Finding a crystal with a given elastic constant C33 among crystals of space group P4/nmm that contain nitrogen

The aim is to find a crystal among 9 crystals of space group P4/nmm that contain nitrogen whose elastic constant C33 is 446 GPa, accurate to 10 GPa. Candidates are run one at a time with r2SCAN in the unnamed plane-wave code.

Earlier calculations provide the volume per atom for every candidate, shown here.

```
candidate  volume per atom (Å³)
LaMgBN                   15.847
ZrVN                     12.750
TaSeN                    13.934
ThBrN                    22.499
HfNbN                    14.053
TaSN                     12.810
ThNCl                    19.532
TaVN                     11.528
TaNbN                    13.095
```

Previous results for crystals of space group P4/nmm that contain nitrogen point to a trend: a larger volume per atom mostly comes with a lower elastic constant C33. The search follows this trend.

For HfNbN, the first candidate, the calculated elastic constant C33 is 408 GPa. Too low, then, so we look for a smaller volume per atom and pick TaNbN (13.095 Å³). The result is 401 GPa. The result for TaNbN has moved away from the target, against the rule of thumb, so the volume per atom is clearly not all that counts. The search continues. Since the value is too low, a crystal with a smaller volume per atom comes next. That is TaVN, at 11.528 Å³, and it yields 451 GPa. This crystal is the one sought, which ends the search after three runs.